## Finding the pressure that gives V3GeN (Cmcm) a chosen lattice parameter c

The aim here is to find the pressure that gives V3GeN (Cmcm) a lattice parameter c of 7.658 Å, within 0.003 Å. All runs use PBEsol, in the unnamed code. The calculations cover only the settings 0, 2.5, 5, 7.5 and 10 GPa.

Starting at 0 GPa, the value is 7.716 Å.

The result so far is too high. Since pressure usually shortens the lattice parameters, the next setting is 5 GPa. It gives 7.688 Å.

A linear estimate from the last two runs puts the target near 10.4 GPa. The closest available setting is 10 GPa, which gives 7.659 Å.

With this, the target is reached. Three runs were needed in total.

The table below lists all runs in the order in which they were made.

```
pressure (GPa)	c (Å)
0	7.716
5	7.688
10	7.659
```